The search concerned SiO2 (P3_221): at which thickness of a film with (0001) faces would its minimum direct gap be 3.493 eV, within 0.009 eV? It was carried out with PBE in VASP. Only the settings 5.5, 7.4, 9.2 and 11 Å were open to calculation.

A first run was made at 11 Å. It gave 3.680 eV.

The first run used the extreme setting at one end of the available range, and its value was already too high. Only settings on one side of it could therefore bring the value down, and the next run used 7.4 Å, which gave 3.534 eV.

The previous step had fallen short of the target while going in the right direction, so 5.5 Å was taken next. It gave 3.493 eV.

The result was therefore close enough to the target of 3.493 eV, and no further runs were made.

The runs described above are listed in the table below in the order in which they were carried out.

| thickness (Å) | minimum direct gap (eV) |
|---|---|
| 11 | 3.680 |
| 7.4 | 3.534 |
| 5.5 | 3.493 |